## Search among crystals that contain silicon for a specified density

Target: a density of 3.4 g/cm³, within 0.3 g/cm³, among 12 crystals that contain silicon. Each candidate is calculated in turn with MACE-MPA-0 in MACE 0.3.16. Each candidate's mean atomic mass is available beforehand, as listed here.

| candidate | structure | mean atomic mass (u) |
|---|---|---|
| Zr3Co2Ni2Si5 | Pmm2 | 54.1 |
| Zn3SiO5 | P4/nmm | 33.8 |
| Si11Pb | P3m1 | 43.0 |
| Ni3PdSi4 | R3 | 49.4 |
| Co2NiRuSi4 | R-3m | 48.7 |
| Ru4Si3Pb | R3 | 87.0 |
| TaIr2MoSi2 | Pmn2_1 | 119.6 |
| Ti3PdSi4 | Pm | 45.3 |
| LaRh2Si2 | I4/mmm | 80.2 |
| PdPtRu3Si5 | P4mm | 74.5 |
| TaSi7C8 | R3m | 29.6 |
| TiSi3C4 | P3m1 | 22.5 |

Earlier results for crystals that contain silicon show that those with a higher mean atomic mass mostly have a higher density. This guides the choice of candidates.

Co2NiRuSi4 was calculated first and gives 7.2 g/cm³. With the result too high, the search moves to TiSi3C4, whose mean atomic mass is 22.5 u, a lower value. It yields 3.3 g/cm³. Since this crystal fits, the search stops after two runs.